For Ti (hcp), the biaxial strain in the (11-20) plane is varied until the volume per atom comes to 17.19 Å³ within 0.02 Å³, with each run calculated by PET-OMat-S in UPET. The available settings are -0.5, 0, +0.5 and +1 %, and runs at settings in between are not possible.

The search begins at 0 %, which gives 17.32 Å³.

So far the result is too high. It is known that stretching a crystal usually gives it more volume. Following this, the search moves to -0.5 % and obtains 17.20 Å³.

The search is complete after two runs, since the value meets the tolerance.